This search looks for the strain along [0001] under uniaxial stress that brings the maximum zone-centre phonon frequency without LO shift of LiSbTe2 (P-3m1) to 258.4 cm⁻¹ within 0.4 cm⁻¹, using VASP 6.6.1 with PBEsol. The settings available for a run are -3, -2, -1 and 0 %, and nothing in between.

Our first setting is 0 %, which gives 251.8 cm⁻¹.

With the first run at the end of the range already too low, every remaining candidate lies on one side. The workflow picks -2 % and obtains 258.3 cm⁻¹.

Since the value is within the tolerance, the workflow stops at this point.